A search among films with (110) faces for a given surface energy

The goal is a surface energy of 1.38 J/m², within 0.07 J/m², among 11 films with (110) faces. The candidates are calculated one by one with PET-OMat-S in UPET 0.3.1. From previous calculations we already know the mean nearest-neighbour distance of each candidate. These values are listed here.

| candidate | crystal structure | film | mean nearest-neighbour distance (Å) |
|---|---|---|---|
| Zn2NiPt(110) | Pmmm | 6.4 Å | 2.5504 |
| PbS(110) | rock salt | 4.2 Å | 2.7296 |
| LaIrP(110) | I4_1md | 7.3 Å | 2.5455 |
| LiMg(110) | CsCl type | 14.5 Å | 2.9354 |
| ZnNi(110) | P4/mmm | 9.6 Å | 2.4867 |
| NiMoO4(110) | Cmcm | 14.1 Å | 1.8175 |
| ZrCoBi(110) | half-Heusler | 8.8 Å | 2.5458 |
| MnGaCo2(110) | Heusler | 8.0 Å | 2.4360 |
| CoGe(110) | C2/m | 3.6 Å | 2.2812 |
| Ca(110) | fcc | 7.8 Å | 3.8096 |
| Li3Cd(110) | Fm-3m | 9.3 Å | 2.8389 |

The choice is guided by a pattern seen in earlier results for films with (110) faces: a larger mean nearest-neighbour distance mostly comes with a lower surface energy.

For Li3Cd(110), the first candidate, the calculation yields 0.54 J/m².

Because the result is too low, we choose CoGe(110) next, whose mean nearest-neighbour distance of 2.2812 Å is smaller. Its value is 1.35 J/m².

This is the crystal we were looking for, so the search ends here, after two runs.